Which pressure gives Ti4FeS8 (C2/m) a mean nearest-neighbour distance of 2.29 Å, within 0.01 Å? To find out, we ran r2SCAN calculations in VASP 6.6.1 at several settings. The available settings for this search are 0, 2.5, 5 and 10 GPa, so the answer has to be taken from these alone.

Starting at 0 GPa, we obtain 2.35 Å. Because pressure usually brings the atoms closer together, a result that is too high tells us which side of the range to try next. We therefore choose 2.5 GPa and obtain 2.33 Å. That moved in the right direction, though not far enough. Continuing to 10 GPa gives 2.29 Å. This is within the tolerance of the target, so the search ends here.

For reference, every run from the preceding steps is collected here in chronological order.

```
pressure (GPa)  mean nearest-neighbour distance (Å)
0                                              2.35
2.5                                            2.33
10                                             2.29
```